# Finding the pressure that gives RbIn2AgBr8 (P-1) a target minimum direct gap

This page tracks a search for the pressure that brings the minimum direct gap of RbIn2AgBr8 (P-1) to 2.31 eV within 0.01 eV, with each run done in GPAW at the GLLB-SC level. The crystal structures used here had been relaxed beforehand with r2SCAN. The calculations can only be carried out at 0, 1, 2 and 4 GPa, so the answer has to come from among these settings.

At 0 GPa, the first calculation yields 2.19 eV. Since the extreme setting we began with gave a value that was too low, the search could only proceed in one direction. Running 1 GPa next gave 2.22 eV. From a straight line through the previous two points, the target should lie at roughly 4.0 GPa. Running at the nearest setting, 4 GPa, gives 2.31 eV. With that, the result sits within the tolerance of the target, and the search closes after three runs.